We seek the biaxial strain in the (001) plane at which NaLiSn4As4 (P2/m) has a volume per atom of 24.73 Å³, to within 0.05 Å³, and determine it with PET-OMAD-S calculations in UPET 0.3.1. Only a discrete set of settings can be examined here, namely -1.6, -0.8, 0, +0.8 and +1.6 %.

Starting at −1.6 %, we find 23.74 Å³. It helps here to recall that stretching a crystal usually gives it more volume. The value obtained so far is too low, so the next run uses 0 %, on the side this indicates, and yields 24.24 Å³. Drawing a straight line through the last two results, we expect the target at about +1.57 %. The closest setting we can use is +1.6 %. It gives 24.71 Å³. This lies within the tolerance of the target, so the search ends after three runs.